The target is an electron affinity of 4.13 eV for Cu2WS4 (single layer), within 0.01 eV. The setting to vary is biaxial strain in its plane. Each run uses PBEsol in VASP 6.6.1. The settings at which a calculation may be performed are restricted to 0, +1, +2 and +4 %.

At 0 %, the first run yields 4.08 eV. The first run used a setting at one end of the range. Its result was too low. Only settings on one side remain. The next run uses +1 %. It gives 4.13 eV. This is within the tolerance. The search ends here.